Using revPBE in Quantum ESPRESSO 7.5, I looked for the strain along [110] under uniaxial stress that brings the mean nearest-neighbour distance of B2AsN (P-4m2) to 1.785 Å, to within 0.001 Å. I should say that runs are possible at -3, -1.5, 0, +1.5 and +3 % and at nothing in between.

At 0 %, the first calculation gave 1.792 Å. The value so far is too high. Since stretching a crystal usually moves its atoms apart, the next setting belongs on the side that corrects this, so I tried -1.5 %, which gives 1.786 Å. This result is close enough to 1.785 Å, so no further runs are needed. The search took two runs in total.